Matching a required defect formation energy within a set of nitrogen interstitials

Which of 10 nitrogen interstitials reaches a defect formation energy of 5.2 eV within 0.2 eV? I address this with r2SCAN calculations in the unnamed code, one candidate after another.

I start from the maximum shift of a host atom values of the candidates, known from earlier calculations and collected in the following table.

```
candidate   crystal structure                            defect  max. shift of a host atom (Å)
Si2Ge3SnN8                 Pm  N interstitial, cell of 29 atoms                            0.5
Mo                        bcc  N interstitial, cell of 33 atoms                            0.4
Y3Au4                     R-3  N interstitial, cell of 29 atoms                            0.3
TaNb2N3                 P-6m2  N interstitial, cell of 25 atoms                            0.7
In2Co3S2                 R-3m  N interstitial, cell of 29 atoms                            0.6
Y3Pd4                     R-3  N interstitial, cell of 29 atoms                            0.2
Ta8W                   I4/mmm  N interstitial, cell of 28 atoms                            0.4
Hf4BN3                  Pm-3m  N interstitial, cell of 33 atoms                            0.3
ScAl3              Cu3Au type  N interstitial, cell of 33 atoms                            0.1
PdPt3Si4                   Pm  N interstitial, cell of 33 atoms                            0.6
```

In earlier results for nitrogen interstitials, candidates with a larger maximum shift of a host atom mostly showed a higher defect formation energy. I choose the next candidate accordingly.

The N interstitial in Mo is calculated first and gives 0.6 eV.

The value lies below the target, so I select the N interstitial in In2Co3S2, with a larger maximum shift of a host atom of 0.6 Å. I find 0.6 eV.

Since the value is too low, the next candidate should have a larger maximum shift of a host atom. I take the N interstitial in TaNb2N3 (0.7 Å), which yields 5.3 eV.

This crystal is the one sought, as its value is close enough to 5.2 eV to meet the tolerance.